This section searches 9 crystals that contain hafnium for a crystal with a Young's modulus of 68 GPa, to within 7 GPa. Each candidate in turn is calculated in SevenNet 0.13.0 with SevenNet-0+D3(BJ). Values of the formation energy, known from earlier calculations, are available for all candidates and are gathered below.

```
candidate     structure  formation energy (eV/atom)
Hf3TiSe8             P1                       -1.19
Zr3Hf2O10          R-3m                       -3.47
Hf3TiS8            P2/m                       -1.61
ZrHfSiGeO8          I-4                       -2.93
HfSnSe2S2          P2/m                       -0.98
Mg4Hf2SiSnN8         P1                       -1.16
SrCaHf2O6        P4/mmm                       -3.43
Ba3Zr2HfO9       P4/mmm                       -3.41
Hf2SiSnO8          Imm2                       -2.85
```

Previous results for crystals that contain hafnium indicate that a higher formation energy mostly comes with a lower Young's modulus. Candidates are chosen with this in mind.

For SrCaHf2O6, the first candidate, the calculation gives 227 GPa. With the last value too high, Hf3TiS8 is taken next, as its formation energy (-1.61 eV/atom) is higher. The calculation yields 65 GPa. The crystal sought is therefore this one, found within the tolerance of the target after two runs.